Which of 12 crystals of space group Cm has a bulk modulus of 130 GPa, within 6 GPa? The bulk modulus is calculated with PET-OMat-S in UPET 0.3.1, one candidate at a time.

Listed below is the volume per atom for each candidate, taken from earlier calculations.

```
candidate       volume per atom (Å³)
NiCu2Ru                        12.18
Si7C5                          12.70
Al3Ga2In3P3N5                  16.15
Al4GaInN6                      11.64
Co3Ni3Sn4S4                    16.15
HfVSi8C10                      11.12
AlGa3In2Sb4As2                 29.96
Zn2Cd3HgS6                     24.20
AlB4P5                         13.31
SiSnPb                         32.52
Ta2W3MoC6                      10.85
Co2RhIr                        12.59
```

Earlier results for crystals of space group Cm show that those with a larger volume per atom mostly have a lower bulk modulus. This guides the choice.

With Co3Ni3Sn4S4 as the starting point, the result is 85 GPa.

Too low. Turning to a smaller volume per atom, the next candidate is NiCu2Ru (12.18 Å³), which gives 184 GPa.

Linear estimate: a volume per atom near 14.35 Å³. The closest remaining candidate is AlB4P5 at 13.31 Å³, which yields 127 GPa.

That matches the target of 130 GPa, so this is the crystal the search was looking for. Total: three runs.